### Which strain along [1-100] under uniaxial stress gives BN (P6_3/mmc) the mean nearest-neighbour distance we want

The target is a mean nearest-neighbour distance of 1.4541 Å for BN (P6_3/mmc), within 0.0007 Å. I varied the strain along [1-100] under uniaxial stress and calculated each setting with rev-vdW-DF2 in VASP 6.6.1. At the moment the only settings I can compute are -0.8, 0, +0.8 and +1.6 %.

At +0.8 %, the first result is 1.4515 Å. Right now the value is too low. Since stretching a crystal usually moves its atoms apart, I moved to +1.6 %. The value there is 1.4539 Å. That is close enough to the target of 1.4541 Å, and I stopped there.